### Crystals that contain nitrogen screened for density

Among 11 crystals that contain nitrogen, I searched for one with a density of 4.849 g/cm³, within 0.300 g/cm³. The calculations used AM05 in SIESTA 5.4.2, one candidate per run.

For all candidates, the mean atomic mass is known beforehand:

| candidate | structure | mean atomic mass (u) |
|---|---|---|
| ScV2BrN2 | P-6m2 | 42.46 |
| W2MoN3 | P3m1 | 84.28 |
| ZrNbN2 | C2/m | 53.04 |
| Y2In3N5 | R-3m | 59.23 |
| Ga2PN | P3m1 | 46.11 |
| ZrTi2Ta2N5 | Immm | 61.89 |
| In4PN3 | P-43m | 66.53 |
| Li3AgH8N4 | I-4 | 12.05 |
| GaAlN2 | P3m1 | 31.18 |
| Al2In3N5 | I-4m2 | 46.85 |
| ZrHf5N6 | C2/m | 88.98 |

Earlier results for crystals that contain nitrogen show that those with a higher mean atomic mass mostly have a higher density. I used that to choose among the candidates.

The first candidate is ZrTi2Ta2N5. Its density comes out as 9.944 g/cm³. The result is above the target. I moved to a crystal with a lower mean atomic mass, GaAlN2 with 31.18 u. It comes out at 4.700 g/cm³. That settles it, after two runs in total.